# Biaxial strain in the (0001) plane required for a target mean nearest-neighbour distance in Te (P3_121)

The aim is to find the biaxial strain in the (0001) plane at which Te (P3_121) has a mean nearest-neighbour distance of 2.912 Å, to within 0.001 Å. Calculations were performed with PBE+D3(BJ) using VASP 6.6.1. Calculations are available only at the following settings: -0.75, 0, +0.75 and +1.5 %.

At +1.5 %, the initial calculation yields 2.909 Å. A value that is too low at the outermost setting leaves only one direction open. This was the outcome of the first run, and the search continued with +0.75 %, which gave 2.912 Å. With this result the target of 2.912 Å is met within the tolerance, and the search ends.